Finding the biaxial strain in the (001) plane that gives PbZrO3 (Amm2) the wanted minimum direct gap

For PbZrO3 (Amm2), we search for the biaxial strain in the (001) plane that gives a minimum direct gap of 2.760 eV, within 0.006 eV. Each run uses LDA in VASP. We relax the crystal structures with PBEsol before these calculations. Only 0, +1, +2 and +3 % are available as settings for the runs.

Starting at 0 %, we obtain 2.800 eV. We begin at the edge of the range and get a value that is too high. This leaves one direction open, so we continue with +1 % and obtain 2.771 eV. The direction is right but the step falls short. A run at +3 % gives 2.707 eV. We take +2 % next, as the target lies between the values at +1 % and +3 %. This run gives 2.742 eV. Our runs at +1 % and +2 % enclose 2.760 eV, but both miss it by more than the tolerance, and no setting lies between them. We therefore report +1 % as the closest, with 2.771 eV. A linear estimate places 2.760 eV at about +1.4 %.

All runs from this page appear in the following table in the order in which they were made.

| strain (%) | minimum direct gap (eV) |
|---|---|
| 0 | 2.800 |
| 1 | 2.771 |
| 3 | 2.707 |
| 2 | 2.742 |